The question is at which thickness of a film with (11-20) faces the minimum direct gap of BN (wurtzite) reaches 4.008 eV, within 0.040 eV. Calculations with PBE in GPAW 26.7.0 are used to answer it. The atomic positions and cell shapes had been optimised with PBEsol in advance. No settings other than 3.8, 5.1, 6.4 and 7.6 Å can be run.

Starting at 3.8 Å, the calculation returns 2.709 eV. The opening run, at an outermost setting, returned a value below the target. All remaining candidates lie on one side of it. The search continues with 5.1 Å, which gives 3.927 eV. The last step went the right way but not far enough. The next run is at 7.6 Å, further on. It gives 4.272 eV. One result at 5.1 Å and one at 7.6 Å lie on either side of the target. An intermediate run at 6.4 Å gives 4.016 eV. This result is within the tolerance. No further run is needed.

The complete sequence of runs is given in the table that follows.

| thickness (Å) | minimum direct gap (eV) |
|---|---|
| 3.8 | 2.709 |
| 5.1 | 3.927 |
| 7.6 | 4.272 |
| 6.4 | 4.016 |